The 13 crystals of space group P3m1 are searched for an elastic constant C12 of 63.2 GPa, within 4.0 GPa, by calculating one candidate at a time with MACE-MPA-0 in MACE 0.3.16. Earlier calculations give the following values of volume per atom for the candidates:

| candidate | volume per atom (Å³) |
|---|---|
| MgZn3O4 | 12.35 |
| Co5Pd3SiGe3 | 13.13 |
| Mg3Zn4CdO8 | 12.80 |
| Si3Ge2Sn2C3 | 17.14 |
| Al5InPN5 | 12.78 |
| ZrHfTiN3 | 11.21 |
| Co3CuAg2 | 13.70 |
| LaGd3S6 | 24.94 |
| Al5InAsN5 | 13.02 |
| Al5InSbN5 | 13.67 |
| NbSi3Ge2C2 | 14.48 |
| In2PN | 20.61 |
| LiGaS2 | 20.70 |

In earlier results for crystals of space group P3m1, the elastic constant C12 is mostly lower where the volume per atom is larger. Candidates are chosen accordingly.

The search starts with LiGaS2, whose elastic constant C12 comes out as 35.4 GPa.

To bring the value up, Si3Ge2Sn2C3 with a smaller volume per atom (17.14 Å³) is calculated next: 81.2 GPa.

The result is too high, so In2PN follows, with a larger volume per atom of 20.61 Å³. It yields 62.2 GPa.

In2PN meets the target of 63.2 GPa with 62.2 GPa, after three runs.